Picking out a crystal of wanted density from crystals that contain tellurium

Using MACE with MACE-MPA-0, we calculate the density of 10 crystals that contain tellurium one at a time, until one reaches 3.0 g/cm³ within 0.2 g/cm³. Each candidate's mean atomic mass is known beforehand and given below.

```
candidate             mean atomic mass (u)
YBiTeO2 (I4mm)                       91.50
Pb5Te2Se3 (C2/m)                    152.81
MgTe (R3m)                           75.95
Mg8Hg4TeSe4S7 (P3m1)                 69.36
Hg4Sn2TeS5 (P3m1)                   110.64
Ag2As2Te3S3 (Cm)                     84.46
Mg8Te3Se2S3 (Pm)                     51.96
AgSnTeSe (R3m)                      108.29
GaAgTeSe (P4mm)                      96.04
TiPbTeO2 (P4/mmm)                    82.93
```

Guiding the search is a trend seen earlier in crystals that contain tellurium, whose members with a higher mean atomic mass mostly show a higher density.

For Hg4Sn2TeS5, the first candidate, the result is 7.7 g/cm³. With the result too high, we turn to Mg8Te3Se2S3, which has a lower mean atomic mass (51.96 u). Result: 3.1 g/cm³. Here the search ends, since this is the crystal that was looked for.